Searching crystals that contain cobalt for a chosen density

Among 10 crystals that contain cobalt, we search for one with a density of 5.3 g/cm³, within 0.3 g/cm³, calculating each candidate in turn with PBE in VASP 6.6.1.

Below, each candidate appears with its known mean atomic mass.

<table>
<tr><th>candidate</th><th>structure</th><th>mean atomic mass (u)</th></tr>
<tr><td>CoRu3</td><td>P-6m2</td><td>90.5</td></tr>
<tr><td>Al3CoNi2</td><td>P4/mmm</td><td>42.9</td></tr>
<tr><td>AlCo3</td><td>Im-3m</td><td>50.9</td></tr>
<tr><td>Mg3Co2C</td><td>P4/mmm</td><td>33.8</td></tr>
<tr><td>Al2Co</td><td>cubic Laves</td><td>37.6</td></tr>
<tr><td>NbCo3</td><td>P6_3/mmc</td><td>67.4</td></tr>
<tr><td>Al4Fe3Co</td><td>I4/mmm</td><td>41.8</td></tr>
<tr><td>AlCo</td><td>zinc blende</td><td>43.0</td></tr>
<tr><td>CoSi3</td><td>Fm-3m</td><td>35.8</td></tr>
<tr><td>LiCoCl3</td><td>P4mm</td><td>34.4</td></tr>
</table>

The search draws on a trend in earlier results for crystals that contain cobalt. Those with a higher mean atomic mass mostly show a higher density.

Mg3Co2C goes first, with a density of 2.6 g/cm³.

That is too low, so we pick a crystal with a higher mean atomic mass: AlCo, with 43.0 u. It gives 7.2 g/cm³.

The last two results, joined by a straight line, suggest a mean atomic mass of about 39.2 u. Among those left, Al2Co (37.6 u) fits best. Its result is 4.5 g/cm³.

Drawing a straight line through the latest two points, we expect the target at a mean atomic mass of about 39.2 u. Al4Fe3Co, with 41.8 u, is the nearest choice and returns 5.9 g/cm³.

The search rule and the data collected over four runs agree on where to look: a mean atomic mass between 37.6 u and 41.8 u. The list of untried candidates, however, holds nothing in that interval, and the search ends there. Of all the crystals tested, Al4Fe3Co comes closest, with 5.9 g/cm³.